## Tuning the in-plane stress of AlBSb2 (R3m) by biaxial strain in the (0001) plane

This search finds the biaxial strain in the (0001) plane for which AlBSb2 (R3m) reaches an in-plane stress of −1.28 GPa, with a tolerance of 0.10 GPa. Runs use PBE in the unnamed plane-wave code. Runs are possible only at -1, -0.5, +0.5 and +1 %.

At −0.5 %, the result is −0.65 GPa. More stretching needs more tensile stress. As the value is too high, −1 % is the next setting to try. It gives −1.32 GPa. This is close enough to −1.28 GPa. The search is complete.